The question addressed here is at which strain along [1-100] under uniaxial stress the maximum zone-centre phonon frequency without LO shift of B2PN (P3m1) comes to 935.7 cm⁻¹, allowing a deviation of 0.5 cm⁻¹. Calculations with GFN1-xTB, run in tblite, are used to answer it. Because runs are possible only at -1, -0.5, 0, +0.5 and +1 %, any setting outside this list lies beyond what the data set can address.

At 0 %, the starting point, the calculation yields 937.9 cm⁻¹. Being too high, this first value calls for a second run to find the direction. At +0.5 % the result is 935.4 cm⁻¹. This meets the target of 935.7 cm⁻¹ within the tolerance, and the search stopped after two runs in total. The interpolated setting for exactly 935.7 cm⁻¹ lies at about +0.440 %.